Which of 13 crystals of space group Imma has a Young's modulus of 179.22 GPa, to within 7.00 GPa, is determined by calculating one candidate after another with SevenNet-0 in SevenNet 0.13.0. The formation energy of each candidate, known from earlier calculations, is listed in the following table.

```
candidate   formation energy (eV/atom)
TaNbC2                           -0.59
MoSnS4                           -0.51
HfVW                             -0.18
ZnCdGeO4                         -1.37
Sn2BiSbO7                        -1.47
HfCrW                            -0.24
ZrVMn                            -0.15
LiCuPt                           -0.37
MnCoNiPt                         -0.14
LaAlO3                           -3.34
HfNiMo                           -0.34
Ba2ZrHfSO5                       -3.05
AlInCdO4                         -1.94
```

For crystals of space group Imma, a higher formation energy has been found in earlier results to go mostly with a lower Young's modulus, and the selection was guided accordingly.

1. A first calculation is performed for HfVW and yields a Young's modulus of 81.01 GPa.
2. As the value falls short of the target, a candidate with a lower formation energy is chosen, namely Sn2BiSbO7 (-1.47 eV/atom), which yields 172.24 GPa.

This is within the tolerance of the target, 179.22 GPa, and this crystal is therefore identified as the one sought. The search ended after two runs.